Screening crystals of space group Cm for a desired minimum direct gap

The aim is to identify which of 12 crystals of space group Cm has a minimum direct gap of 0.92 eV, to within 0.04 eV. The minimum direct gap is calculated with LDA in CP2K 2026.2, one candidate at a time. The crystal structures used in these calculations had previously been relaxed with r2SCAN+D3(BJ). The table below gives the mean atomic mass of the candidates, known before the search begins.

```
candidate	mean atomic mass (u)
Bi5SbTe9	154
Mo4TeSe7	89
BiSbTe2Se	133
Ga4Se3S	68
GaB4As2N3	30
AlB4As2N3	26
InBi2SbTe6	142
Sn3Se5S	87
Sb4Te4SeS	111
Ga2InTeSe2	90
MoSeS	69
AlB7N8	13
```

For crystals of space group Cm, previous results suggest that the mean atomic mass and the minimum direct gap tend to move in opposite directions: those with a higher mean atomic mass mostly have a smaller minimum direct gap. This serves as a guide in the present search.

The search begins with Ga2InTeSe2, for which the calculation gives 0.31 eV. This value is too low, so a crystal with a lower mean atomic mass is considered next: GaB4As2N3, whose mean atomic mass is 30 u. It gives 1.39 eV. Drawing a straight line through the two most recent results, the target corresponds to a mean atomic mass of roughly 56 u. Among the candidates left, Ga4Se3S, with 68 u, lies closest, and its calculation gives 0.86 eV. After three runs, the search ends without a match. The results so far, read together with the rule that guided the search, place the wanted crystal at a mean atomic mass between 30 u and 68 u. However, none of the remaining candidates falls within this interval. The closest result was that of Ga4Se3S, at 0.86 eV, against a target of 0.92 eV.